**Looking through crystals of space group Cm for a set value of minimum direct gap**

Among 10 crystals of space group Cm, we look for one with a minimum direct gap of 3.65 eV, to within 0.20 eV. Each candidate is calculated in turn, with GLLB-SC in GPAW 26.7.0. The crystal structures had been relaxed beforehand, using PBEsol.

We start from the known mean atomic mass of each candidate:

| candidate | mean atomic mass (u) |
|---|---|
| SiGe | 50.36 |
| Si5GeC6 | 23.76 |
| Al2SiGeO7 | 24.24 |
| HfSi2GePb2N8 | 59.55 |
| Zn2CdO3 | 48.53 |
| YSc2GaN4 | 38.07 |
| Ga3InAsP3 | 61.48 |
| Ga3InO6 | 42.00 |
| GeB12C2 | 15.09 |
| Sc2TiSiO7 | 25.26 |

For crystals of space group Cm, earlier results suggest a simple rule: a higher mean atomic mass mostly means a smaller minimum direct gap. We follow it here.

The first candidate is Si5GeC6, and its minimum direct gap comes out as 2.73 eV. Since the result is below the target, we pick GeB12C2, with a lower mean atomic mass of 15.09 u. Result: 3.62 eV. Close enough to 3.65 eV. This crystal is the one we were after.